# Finding the biaxial strain in its plane that gives LiBr (single layer) the wanted ionisation energy

For LiBr (single layer) I looked for the biaxial strain in its plane that gives an ionisation energy of 7.196 eV, accepting a deviation of up to 0.007 eV. The calculations were done with PBEsol in Quantum ESPRESSO 7.5. Only the following settings can be run: 0, +0.8, +1.6 and +3.2 %.

My first setting was 0 %, which gives 7.328 eV.

The first run was at the end of the setting range, and its value was too high. With only one direction left, I moved to +0.8 %, which gave 7.288 eV.

A linear estimate from the last two points puts the target near +2.64 %. I ran the closest setting, +3.2 %, and got 7.193 eV.

This is close enough to the target of 7.196 eV, and the search ends after three runs.

Below is a summary of each run mentioned so far, kept in the order they were made.

```
strain (%)  ionisation energy (eV)
0                            7.328
0.8                          7.288
3.2                          7.193
```